Which of these 14 crystals of two elements has a maximum zone-centre phonon frequency without LO shift of 541 cm⁻¹, within 40 cm⁻¹? We find out by calculating one candidate after another with PBEsol in GPAW. Earlier calculations give the mean nearest-neighbour distance for each candidate, as follows.

| candidate | mean nearest-neighbour distance (Å) |
|---|---|
| ZrHf (WC type) | 3.1208 |
| HgF2 (fluorite) | 2.4021 |
| Y2O3 (R-3c) | 2.2203 |
| Si3N4 (P6_3/m) | 1.7413 |
| AgAu2 (Immm) | 2.8684 |
| VC (WC type) | 2.0983 |
| SiGe2 (I4_1/amd) | 2.4103 |
| CsN2 (I4/mmm) | 1.7777 |
| TiBe (CsCl type) | 2.5185 |
| Zr2Ga (I4/mcm) | 2.8020 |
| NiSi (Pmmn) | 2.3408 |
| BaTe3 (P-42_1m) | 3.1119 |
| Li2Se (antifluorite) | 2.5884 |
| TaSi (rock salt) | 2.5548 |

Among crystals of two elements, a larger mean nearest-neighbour distance has mostly gone with a lower maximum zone-centre phonon frequency without LO shift in earlier results, so the search uses that.

First candidate: Zr2Ga. Its maximum zone-centre phonon frequency without LO shift comes out at 241 cm⁻¹. Too low. So next a crystal with a smaller mean nearest-neighbour distance: TiBe, whose mean nearest-neighbour distance is 2.5185 Å. It gives 488 cm⁻¹. A straight line through the last two results puts the target at a mean nearest-neighbour distance of about 2.4577 Å. Of the candidates left, SiGe2 comes nearest, at 2.4103 Å, and gives 400 cm⁻¹. The result for SiGe2 moved away from the target, against the rule of thumb. So the mean nearest-neighbour distance is not all that counts. The search goes on. Since that is too low, we pick a crystal with a smaller mean nearest-neighbour distance, namely NiSi at 2.3408 Å. It gives 417 cm⁻¹. The value falls short. A smaller mean nearest-neighbour distance should help, so Y2O3, at 2.2203 Å. It gives 575 cm⁻¹. That matches the target of 541 cm⁻¹, so this crystal is the one, found after five runs.